Using PBE in the unnamed plane-wave code, runs on Li3N (P6/mmm) are made at several values of biaxial strain in the plane normal to [001] until the shortest interatomic distance comes to 1.926 Å, within 0.001 Å. It should be recorded that runs were possible at -4.04, -3.37, -0.83, -0.43, 0, +1.58 and +3.03 % and at no other settings.

A first calculation was made at 0 %. It gave 1.932 Å.

The value exceeds the target, and one run alone does not indicate the direction. A second run at -3.37 % gave 1.939 Å.

According to a linear estimate based on the last two runs, the target lies at about +2.89 %. The nearest possible setting is +3.03 %, and it gave 1.927 Å.

The target is thus met within the tolerance, and the search concludes.

The following table lists the runs in the order of their execution.

| strain (%) | shortest distance (Å) |
|---|---|
| 0 | 1.932 |
| -3.37 | 1.939 |
| 3.03 | 1.927 |